This search uses PET-OMat-S in UPET 0.3.1 to find out at which biaxial strain in the (001) plane the density of ZrTiSi2Ge2 (F222) comes to 5.667 g/cm³, within 0.010 g/cm³. Runs can be done only at -1.5, -0.75, 0, +0.75 and +1.5 %, and at no other settings.

We start at +1.5 %, which gives 5.595 g/cm³.

The current value is too low. It is known that stretching a crystal usually lowers its density, so +0.75 % is the sensible next setting. It gives 5.662 g/cm³.

This result is within tolerance, and the search is done.